### Dependence of the volume per atom of In2AsP (Pmn2_1) on the share of In replaced by Ga and choice of a working point

The aim of this experiment is to find the share of In replaced by Ga at which In2AsP (Pmn2_1) has a volume per atom of 25.33 Å³, with a tolerance of 0.30 Å³. The runs use PET-OMAD-S in UPET. We can perform runs at 0, 25, 50, 75 and 100 %, but at no other settings.

The first run, at 0 %, gives 26.78 Å³. The value obtained at the extreme setting used first is too high. This leaves only the settings on one side to be examined, beginning with 25 %, for which the calculation gives 25.34 Å³. With 25.34 Å³, the run at 25 % meets the target. The answer is therefore 25 %, found after two runs.